Calculations with AM05 in SIESTA 5.4.2, one candidate at a time, should find which of 11 crystals that contain barium has a formation energy of -2.159 eV/atom within 0.090 eV/atom.

The following table collects the volume per atom of the candidates, as earlier calculations give it.

```json
[
  {"candidate": "Ba3LaTa3O12", "structure": "R3m", "volume per atom (Å³)": 13.7},
  {"candidate": "Ba3Sn2O7", "structure": "I4/mmm", "volume per atom (Å³)": 15.7},
  {"candidate": "Ba2TaAlO6", "structure": "Fm-3m", "volume per atom (Å³)": 12.7},
  {"candidate": "BaPb3", "structure": "Cu3Au type", "volume per atom (Å³)": 32.7},
  {"candidate": "BaTiO3", "structure": "P4mm", "volume per atom (Å³)": 12.8},
  {"candidate": "Ba8Bi4NF", "structure": "C2/m", "volume per atom (Å³)": 37.8},
  {"candidate": "BaTiS3", "structure": "P4mm", "volume per atom (Å³)": 22.0},
  {"candidate": "BaGa2Te4", "structure": "Cccm", "volume per atom (Å³)": 35.2},
  {"candidate": "BaRu2PbO6", "structure": "Imm2", "volume per atom (Å³)": 12.5},
  {"candidate": "Ba3Ti2O7", "structure": "Fmm2", "volume per atom (Å³)": 14.3},
  {"candidate": "KBaI2Br", "structure": "P4/mmm", "volume per atom (Å³)": 55.2}
]
```

To choose among the candidates, the search uses what earlier results show for crystals that contain barium, namely that a larger volume per atom mostly comes with a higher formation energy.

The first candidate, Ba3LaTa3O12, gives -3.172 eV/atom. This is too low, so the next candidate has a larger volume per atom: BaTiS3, with 22.0 Å³. It gives -1.751 eV/atom. A linear estimate gives a volume per atom of about 19.6 Å³. Ba3Sn2O7 comes nearest among the remaining candidates, with 15.7 Å³, and its result is -2.331 eV/atom. The results collected so far and the rule behind the search point to a volume per atom between 15.7 Å³ and 22.0 Å³. The untried candidates do not reach into this window, so the search closes without a find. Of the crystals computed, Ba3Sn2O7 comes closest, with -2.331 eV/atom.